**Screening crystals that contain nitrogen for a target shear modulus**

The goal is a shear modulus of 140 GPa, within 7 GPa. We test 15 crystals that contain nitrogen one by one, using PBEsol in the unnamed code.

For each candidate, the volume per atom is known from earlier calculations. The values are as follows.

| candidate | structure | volume per atom (Å³) |
|---|---|---|
| ZrTi2Zn3N6 | P31m | 10.986 |
| CrMoCN | P-6m2 | 8.983 |
| ZrHf2WN4 | P3m1 | 11.083 |
| YScIn2N4 | R-3m | 12.610 |
| SiGe5N8 | R-3m | 9.663 |
| Ge2SnN4 | Imma | 11.044 |
| TiTa2CN2 | P-6m2 | 10.508 |
| ZnAlNO | Pca2_1 | 11.019 |
| ThY3N4 | Pm-3m | 15.055 |
| SiGeSnN4 | Cm | 10.444 |
| MgSn3C4N8 | R-3m | 14.484 |
| LaN | wurtzite | 21.305 |
| ScN | zinc blende | 14.183 |
| Ge5SnN8 | I-4 | 11.879 |
| ZrHfMo2N4 | P2/m | 10.775 |

Among crystals that contain nitrogen, those with a larger volume per atom mostly have a lower shear modulus, according to earlier results. The search uses this trend.

The first candidate is SiGeSnN4. Its shear modulus comes out at 157 GPa.

Since the value is too high, we try ZrHf2WN4. Its volume per atom of 11.083 Å³ is larger. The result is 140 GPa.

The result is close enough to 140 GPa, so this is the crystal looked for.